For NbMoSi2Ge2 (Pm), the biaxial strain in the (001) plane is varied until the mean nearest-neighbour distance equals 2.5617 Å within 0.0020 Å. All runs use PBE in CP2K. No settings other than -1.5, -0.75, 0, +0.75 and +1.5 % are available for runs.

The search begins at 0 %, which gives 2.5807 Å. So far the result is too high. It is known that stretching a crystal usually moves its atoms apart. The next setting was therefore -0.75 %, which gave 2.5712 Å. A straight line through the last two runs reaches the target at about -1.50 %. The nearest available setting, -1.5 %, gives 2.5619 Å. This is close enough to the target. The search was completed in three runs.